The aim here is a lattice parameter c of 7.014 Å for Cu4I3Cl (Cm), to within 0.005 Å, by adjusting the pressure. Each trial is a calculation with PBEsol in VASP 6.6.1. Only the following settings can be computed: 0, 0.5, 1 and 2 GPa.

A first calculation at 0 GPa yields 7.041 Å. With the current result too high, physics offers a clear hint: pressure usually shortens the lattice parameters. Following that hint, the search moves to 1 GPa, which gives 6.988 Å. A straight line through the last two runs reaches the target at about 0.51 GPa. The nearest available setting is 0.5 GPa, which gives 7.014 Å. With this, the target of 7.014 Å is met within the tolerance, and no further runs are needed.

Here are the same runs again, set out in a table in the sequence in which they were done.

\begin{tabular}{lr}
\hline
pressure (GPa) & c (Å) \\
\hline
0 & 7.041 \\
1 & 6.988 \\
0.5 & 7.014 \\
\hline
\end{tabular}